Calculations with PET-OMat-S in UPET 0.3.1 determine the biaxial strain in the (0001) plane at which the volume per atom of HfTiCd2O6 (R3) comes to 12.21 Å³, within 0.02 Å³. The choice of setting is restricted to -1, 0, +1 and +2 %.

A first run at 0 % yields 12.33 Å³. The value so far is too high. Since stretching a crystal usually gives it more volume, the next setting is -1 %, which gives 12.22 Å³. This meets the target within the tolerance, and no further runs are needed.